## Selecting from crystals of space group Pmm2 by effective electron mass

Calculations with r2SCAN in VASP, one candidate at a time, are to find which of 9 crystals of space group Pmm2 has an effective electron mass of 0.434 mₑ within 0.030 mₑ. Structural relaxation had been carried out separately, with PBEsol.

Earlier calculations give the minimum direct gap of each candidate, as listed in the table below.

```
candidate   minimum direct gap (eV)
KLaZr2O6                      4.039
KLaTi2O6                      2.469
ZnCdSn2O4                     1.510
KHf2BiO6                      3.918
Y2HSe2I                       0.675
BaZr2SnO6                     3.412
KLaHf2O6                      4.364
Ba3Ti2SnO9                    3.082
Al5InAs4P2                    1.726
```

In crystals of space group Pmm2, as earlier results show, the effective electron mass mostly rises with the minimum direct gap, being larger where the minimum direct gap is larger, and the choice follows this.

1. Starting with KLaZr2O6, the result is 0.709 mₑ.
2. Since the result lies above the target, the next candidate should have a smaller minimum direct gap. The choice is Ba3Ti2SnO9 (3.082 eV), giving 1.560 mₑ.
3. Against expectation from the minimum direct gap, the result for Ba3Ti2SnO9 lies further from the target. Further candidates follow. Since the result lies above the target, the next candidate should have a smaller minimum direct gap. The choice is Y2HSe2I (0.675 eV), giving 0.373 mₑ.
4. Since the result is too low, ZnCdSn2O4 is taken next, with its larger minimum direct gap of 1.510 eV. It gives 0.432 mₑ.

This crystal matches the target, and the search ends here.